We look for the share of N replaced by C at which TaNbN2 (C2) has a transverse speed of sound of 3.87 km/s, within 0.02 km/s, and run PET-OMat-S calculations in UPET to find it. Only 33.3, 66.7, 83.3 and 100 % are available as settings for the runs.

At 83.3 %, the first calculation yields 3.66 km/s.

The result falls short, and a single run does not tell us which way to move. A run at 66.7 % gives 3.75 km/s.

A straight line through the last two points meets the target at roughly 45 %. At 33.3 %, the nearest setting, we get 3.86 km/s.

That is close enough to the target of 3.87 km/s, and the search ends.

Here are all of these runs in one table, in the order we ran them.

| share replaced (%) | transverse speed of sound (km/s) |
|---|---|
| 83.3 | 3.66 |
| 66.7 | 3.75 |
| 33.3 | 3.86 |